Picking one of the crystals that contain zinc by its formation energy

The question: which of 13 crystals that contain zinc has a formation energy of -2.48 eV/atom, within 0.08 eV/atom? The formation energy is calculated with MACE-MPA-0 in MACE, one candidate at a time. Previous calculations already give one property for each candidate. That property is the volume per atom. The table shows it.

| candidate | volume per atom (Å³) |
|---|---|
| MgZn2Se3 (P-3m1) | 19.78 |
| MgZnO2 (Ama2) | 12.81 |
| Sc2ZnSi (P4/mmm) | 18.08 |
| BaLaZn2Ge2 (P-6m2) | 25.73 |
| Zn4SiGeO8 (I-4) | 12.24 |
| TiZn2SnO6 (R3) | 11.38 |
| ZnPb2Se2S (Cm) | 29.06 |
| Ta2ZnCdO7 (Imma) | 12.90 |
| Mg2Zn3CdSe6 (P3m1) | 25.93 |
| ZnP2 (Pna2_1) | 20.00 |
| MgZn3S4 (Pmm2) | 20.92 |
| MgZnSiO4 (C2/m) | 10.99 |
| Zn3HgSeS3 (P3m1) | 22.67 |

For crystals that contain zinc, volume per atom and formation energy tend to rise together. A larger volume per atom mostly means a higher formation energy. This trend steers the search. The first candidate is Sc2ZnSi. Its formation energy comes out as -0.47 eV/atom. Too high. The next choice is MgZnSiO4, whose volume per atom is smaller, at 10.99 Å³. Its result is -2.47 eV/atom. That crystal meets the target of -2.48 eV/atom. The search ends after two runs.